Using PBEsol in GPAW 26.7.0, we searched for the strain along [0001] under uniaxial stress at which SiO2 (P6_222) has a minimum direct gap of 5.60 eV, within 0.01 eV. Only 0, +1, +2 and +3 % are available as settings for the runs.

The first run, at 0 %, gives 5.65 eV. An extreme setting was tried first. It gave a value that was too high, which left settings on one side only. The second run, with +2 %, gave 5.55 eV. A straight line through the last two runs points to about +1.0 %. The run at +1 %, the nearest setting, gives 5.60 eV. This is within the tolerance, and the search ends.